VASP calculations with PBEsol guide the search. The target is a mean nearest-neighbour distance of 2.549 Å for GaInAs2 (P3m1), within 0.001 Å. We vary the biaxial strain in the (10-10) plane. We restrict the search to the settings we can compute, which are 0, +0.8, +1.6 and +2.4 %.

The first run, at 0 %, gives 2.521 Å. Our current result is too low. Because stretching a crystal usually moves its atoms apart, we choose +1.6 % next. That run gives 2.540 Å. The last two runs give a linear estimate of about +2.36 %. We choose +2.4 %, the closest setting, and find 2.549 Å. This meets the target of 2.549 Å. The search ends.